Which of 12 films with (001) faces has an ionisation energy of 7.32 eV, within 0.09 eV? We calculate the ionisation energy for one candidate at a time, with SCAN in VASP. The structures used here come from an earlier relaxation with PBEsol. For each candidate, earlier calculations provide the band gap. The following table collects them.

```
candidate,crystal structure,film,band gap (eV)
TaAlSeO3(001),–,"10 Å, Se at the surface",1.4
YNbO4(001),P2/c,7.9 Å,4.0
Cd2P3I(001),C2/c,3.7 Å,1.6
PtP2(001),Pa-3,11.4 Å,0.4
PbSe(001),rock salt,9.2 Å,0.9
RbBr(001),rock salt,6.8 Å,5.0
KF(001),rock salt,21.2 Å,6.1
ZrO2(001),P2_1/c,10.4 Å,4.0
Zn2Te3O8(001),C2/c,17.3 Å,3.6
InI(001),Cmcm,14.1 Å,1.9
NaF(001),rock salt,13.9 Å,6.6
TaAlO4(001),–,"10 Å, O at the surface",3.4
```

Among films with (001) faces, a larger band gap mostly goes with a higher ionisation energy. Earlier results show this. It guides our choice.

The first candidate is RbBr(001). Its ionisation energy comes out as 6.13 eV. The value is below the target. Next comes NaF(001), whose band gap is larger at 6.6 eV. The result is 7.23 eV. So this is the crystal we were looking for.